Computational search for a given band gap in crystals that contain tin

The search concerns which of 11 crystals that contain tin has a band gap of 1.1 eV to within 0.1 eV. Candidates are evaluated one by one using LDA in Quantum ESPRESSO. The geometries used here were obtained from an earlier relaxation with r2SCAN.

The following table gives the mean atomic mass of each candidate, which is known in advance.

| candidate | mean atomic mass (u) |
|---|---|
| SiGeSn2O8 (Pmmm) | 39 |
| SiSn (zinc blende) | 73 |
| Si3Sn (P3m1) | 51 |
| Si7Sn (P-4m2) | 39 |
| Au3PdSn4 (P2/m) | 147 |
| ZnCuAgSnS4 (I-4) | 60 |
| GeSnO4 (Pnc2) | 43 |
| Si2Ge3Sn2C (R3m) | 65 |
| ZnAl2SnN4 (Pm) | 37 |
| Si2SnC3 (P6_3mc) | 35 |
| SnPb2S3 (P-3m1) | 105 |

The choice of candidates is guided by earlier results for crystals that contain tin, in which those with a higher mean atomic mass mostly show a smaller band gap. A value of 0.0 eV is obtained for ZnCuAgSnS4, the first candidate. The value falls short of the target, so a candidate with a lower mean atomic mass is chosen. For Si2SnC3 (35 u), 1.0 eV is obtained. This crystal is therefore the one sought, and the search was ended after two runs.